**Biaxial strain in the (0001) plane and the volume per atom of HgCdSe2 (P3m1)**

PET-MAD-S 1.6 calculations in UPET locate the biaxial strain in the (0001) plane that gives HgCdSe2 (P3m1) a volume per atom of 29.28 Å³, within 0.04 Å³. The available runs cover -1, -0.5, 0, +0.5 and +1 % and no settings in between.

Starting at -0.5 %, the result is 29.17 Å³. The current result is too low, and stretching a crystal usually gives it more volume. The search therefore tries +0.5 % next and obtains 29.50 Å³. A straight line through the last two runs reaches the target at about -0.17 %. The nearest available setting is 0 %, which gives 29.35 Å³. No setting meets the tolerance. The target of 29.28 Å³ lies between the results for the neighbouring settings -0.5 % and 0 %, but neither result comes close enough. The nearer one is 0 %, with 29.35 Å³, and a straight line between the two results reaches the target at about -0.19 %.